**Tuning the strain normal to the plane of Cd2SeS (P-4m2) by biaxial strain in the (001) plane**

The question here is which biaxial strain in the (001) plane gives Cd2SeS (P-4m2) a strain normal to the plane of -4.68 %, within 0.50 %, and we settled it with vdW-DF-cx calculations in SIESTA. Calculations are available only at -3, -1.5, +1.5 and +3 %, so the answer is limited to these settings.

Starting at +1.5 %, we obtain -2.36 %. The value so far is too high, and since a crystal that is stretched in a plane usually gets thinner across it, the next run moved to +3 %, which gave -4.81 %. The target, -4.68 %, is thus reached within the tolerance after two runs, and the search ends.